Finding the pressure at which KBr (rock salt) has the desired mean nearest-neighbour distance

The aim is to find the pressure at which the mean nearest-neighbour distance of KBr (rock salt) comes to 3.036 Å, within 0.010 Å. Calculations with PBEsol in SIESTA 5.4.2 are used for this. Runs may be made at 0, 1.5, 3 and 6 GPa. No other settings are possible.

Starting at 0 GPa, the result is 3.256 Å. It is known that pressure usually brings the atoms closer together. With the current value too high, this points to 3 GPa as the next setting, which gives 3.123 Å.

Drawing a straight line through the last two results places the target at about 5.0 GPa. The run is made at 6 GPa, the nearest setting, and gives 3.040 Å. This agrees with the target of 3.036 Å within the tolerance. The search stops.